### Locating the biaxial strain in the (11-20) plane at which Mn4SiGe3 (R3) attains a prescribed mean nearest-neighbour distance

This section follows a search for the biaxial strain in the (11-20) plane that gives Mn4SiGe3 (R3) a mean nearest-neighbour distance of 2.431 Å, within 0.003 Å, the mean nearest-neighbour distance being calculated with PET-OMat-S in UPET. The calculations, however, can be carried out only at the settings -3, -1.5, 0, +1.5 and +3 %, and the answer must therefore be sought among these values.

A first calculation at 0 % yields 2.397 Å.

It is known that stretching a crystal usually moves its atoms apart. With the current value too low, this fixes the side on which the search must continue, and the run with +1.5 % returned 2.414 Å.

On a linear estimate based on the last two runs the target lies at roughly +3.0 %. Of the settings available, +3 % comes closest, and there the result is 2.429 Å.

This meets the target 2.431 Å within the tolerance, which concludes the search after three runs.